# Choosing the biaxial strain in the (0001) plane to tune the mean nearest-neighbour distance of Al3AsP2 (P3m1)

At which biaxial strain in the (0001) plane does the mean nearest-neighbour distance of Al3AsP2 (P3m1) reach 2.3601 Å, within 0.0020 Å? Calculations with PBEsol in Quantum ESPRESSO answer this. We can run at -3.6, -2.4, -1.2 and 0 % and at no other setting.

At 0 %, the starting value is 2.3808 Å. Because stretching a crystal usually moves its atoms apart, a result that is too high points to -1.2 %. That run gives 2.3735 Å. From a straight line through the last two runs, the estimate is -3.4 %. The run at -3.6 %, nearest to it, gives 2.3459 Å. A linear estimate from the last two runs puts the target at about -2.4 %, so we run the closest setting, -2.4 %, and get 2.3596 Å. The result is within tolerance, which ends the search after four runs.

All runs, in the order made:

| strain (%) | mean nearest-neighbour distance (Å) |
|---|---|
| 0 | 2.3808 |
| -1.2 | 2.3735 |
| -3.6 | 2.3459 |
| -2.4 | 2.3596 |